The aim here is to find the biaxial strain in the (10-10) plane at which Sc2In (P6_3/mmc) has a volume per atom of 22.0 Å³, to within 0.1 Å³, using PBEsol in VASP. Runs can be carried out at -3.6, -2.4, -1.2 and 0 % but not in between or beyond these settings.

At 0 %, the starting point, the result is 22.3 Å³.

So far the value is too high. Since stretching a crystal usually gives it more volume, the next run moves to the side that this points to, with -1.2 %, and gives 22.0 Å³.

The result falls within the tolerance, which completes the search in two runs.